The question is which of 10 point defects in crystals that contain mercury has a change in volume per atom of 1.830 %, within 0.100 %. The change in volume per atom is calculated with MACE-MPA-0+D3(BJ) in MACE 0.3.16, one candidate at a time. Earlier calculations give the distance to the site's neighbours of each candidate, as listed in the table below.

```
candidate    crystal structure                      defect  mean distance to neighbours (Å)
ZnHgS2                      Cm                    11.1% Al                             2.27
ZnHgTeS                   Pmm2  As-doped, cell of 32 atoms                             2.49
Zn3HgTe2S2                  Cm                    12.5% Br                             2.73
CdHgI4                   P-4m2                    12.5% Te                             2.78
Mg2Zn3HgS6                P3m1  In-doped, cell of 36 atoms                             2.52
Cd5HgTe4Se2               P3m1   I-doped, cell of 36 atoms                             3.14
Zn4HgTe5                   R3m                    8.33% Al                             2.65
Hg3S2Cl2                 I2_13                      25% Se                             2.68
GaHgSbTe                   R3m                    6.25% Se                             2.67
Hg5Te3Se2                 Imm2                      10% Al                             2.54
```

Among point defects in crystals that contain mercury, a larger distance to the site's neighbours has generally gone together with a larger change in volume per atom in earlier results, which helps to decide which candidate to try.

1. Starting with GaHgSbTe with 6.25% Se, the calculation gives -0.560 %.
2. As the result is too low, the search moves to a larger distance to the site's neighbours and takes I-doped Cd5HgTe4Se2 (3.14 Å), which comes out at 1.875 %.

The result lies within the allowed deviation from the target, and this crystal ends the search.